The aim is a band gap of 3.05 eV for Al3GaO6 (Pm), within 0.02 eV. The biaxial strain in the (001) plane required is searched for with PBEsol in VASP. No settings other than 0, +0.8, +1.6 and +2.4 % were considered in the runs.

Starting at 0 %, a value of 3.29 eV is obtained.
Since the value at the extreme setting was already too high, the search is limited to the settings on one side. +0.8 % is tried next and gives 3.18 eV.
A linear estimate from the last two runs places the target at about +1.75 %, so the nearest available setting, +1.6 %, is used. It gives 3.06 eV.
The target of 3.05 eV is met within the tolerance, and the search is stopped.